This section looks for the biaxial strain in the (010) plane at which the minimum optical phonon frequency of TaAlO4 (Pbcn) comes to 91.6 cm⁻¹ (to within 0.7 cm⁻¹). The calculations use PBEsol in the unnamed code. Runs are possible at -1.6, -0.8, 0, +0.8 and +1.6 % and at no other settings.

A first calculation at 0 % yields 87.2 cm⁻¹. The value is too low. A single run cannot tell us in which direction to move, so we try +1.6 % next, which gives 79.0 cm⁻¹. Drawing a straight line through the last two results, we expect the target at about -0.86 %. The nearest setting we can use is -0.8 %. It gives 89.9 cm⁻¹.

That was a move in the right direction, though not a large enough one. Going further, to -1.6 %, gives 92.1 cm⁻¹. That is close enough to the target to count, and the search ends here. An interpolation between the runs puts the point of exactly 91.6 cm⁻¹ at roughly -1.418 %.